At which biaxial strain in the (0001) plane does the minimum direct gap of AlGa2P3 (P3m1) reach 2.90 eV, within 0.03 eV? We answer this with calculations using HSE06@PBE in GPAW. The geometry of each crystal comes from an earlier relaxation with PBEsol, a separate method. Runs are available at -1, 0, +1 and +2 % and at no other settings.

The first run, at -1 %, gives 2.98 eV. The value from the first run, made at the end of the range, is too high. The remaining settings all lie on one side, so 0 % comes next. It yields 2.84 eV. No setting reaches the target within the tolerance. The target of 2.90 eV lies between the results for the neighbouring settings -1 % and 0 %, but neither result is close enough. The closest is 0 %, with 2.84 eV. A straight line between the two results reaches the target at about -0.4 %.